Target: a formation energy of 0.050 eV/atom within 0.010 eV/atom, among 10 crystals of space group P31m that contain tin. Each candidate is calculated in turn with r2SCAN in the unnamed plane-wave code.

Earlier calculations give the volume per atom of each candidate:

| candidate | volume per atom (Å³) |
|---|---|
| Si9GeSn2 | 22.50 |
| Si2GeSn | 24.08 |
| Si6GeSn5 | 26.09 |
| Si9Ge2Sn | 21.57 |
| Si2SnC | 17.41 |
| Si6Ge5Sn | 22.21 |
| SiSn5C6 | 14.94 |
| Zn2CdSn3Se3S3 | 29.07 |
| SiGe6Sn5 | 27.32 |
| Si3Ge6SnPb2 | 25.77 |

In earlier results for crystals of space group P31m that contain tin, volumes per atom and formation energies mostly move in opposite directions: a larger volume per atom usually means a lower formation energy. This guides the choice.

First candidate: Si2GeSn, 0.092 eV/atom.

The result is too high, which points to a larger volume per atom. The next candidate is therefore Si3Ge6SnPb2, with a volume per atom of 25.77 Å³, and it gives 0.215 eV/atom.

For Si3Ge6SnPb2 the value went the wrong way, so volume per atom is not the only factor. Continuing. The next candidate, Zn2CdSn3Se3S3, has a larger volume per atom of 29.07 Å³, since the last result was too high. It gives -0.495 eV/atom.

By a straight line through the last two results, the target lies near a volume per atom of 26.54 Å³. Si6GeSn5, at 26.09 Å³, comes nearest and gives 0.124 eV/atom.

A straight line through the last two results gives a volume per atom of about 26.45 Å³. The nearest candidate left, SiGe6Sn5 with 27.32 Å³, gives 0.053 eV/atom.

Match found after five runs: this crystal meets 0.050 eV/atom within tolerance.